# Strain along [11-20] under uniaxial stress and the mean nearest-neighbour distance of AlInP2 (R3m)

Sought here is the strain along [11-20] under uniaxial stress at which AlInP2 (R3m) attains a mean nearest-neighbour distance of 2.4228 Å, within 0.0003 Å, as calculated with r2SCAN+rVV10 in the unnamed code. At present, runs can be set up at -2.4, -1.2, 0, +1.2 and +2.4 % only.

At -1.2 %, the first run gives 2.4182 Å.

Because stretching a crystal usually moves its atoms apart, a value that is too low calls for a move toward +1.2 %. The run there gives 2.4227 Å. Since the result falls within the tolerance of the target, the search ends.